The question is which of 11 crystals of space group P-6m2 has a product of resistivity and mean free path of 5.3 ×10⁻¹⁶ Ω m², within 0.2 ×10⁻¹⁶ Ω m². The product of resistivity and mean free path is calculated for one candidate at a time, with PBE in VASP. Earlier calculations give the Fermi velocity of each candidate. The table lists them.

| candidate | mean Fermi velocity (×10⁵ m/s) |
|---|---|
| InCu2Sb | 9.73 |
| NiCuPt2 | 2.67 |
| ZrWC2 | 4.88 |
| Ni3Pt | 1.92 |
| Co2CuRu | 3.16 |
| ZrWSi2 | 3.95 |
| Al2CoCu | 4.17 |
| Fe2CoNi | 2.26 |
| ZrWGe2 | 3.64 |
| AgSn3 | 9.58 |
| CoNi2Cu | 2.77 |

Within crystals of space group P-6m2, crystals with a higher Fermi velocity mostly show a larger product of resistivity and mean free path. This comes from earlier results. It guides which candidate we try. The search begins with ZrWGe2, which gives 10.8 ×10⁻¹⁶ Ω m². The value is too high. We therefore choose a crystal with a lower Fermi velocity. That crystal is Ni3Pt, with 1.92 ×10⁵ m/s. It gives 5.3 ×10⁻¹⁶ Ω m². This value is close enough to 5.3 ×10⁻¹⁶ Ω m². The search is complete after two runs.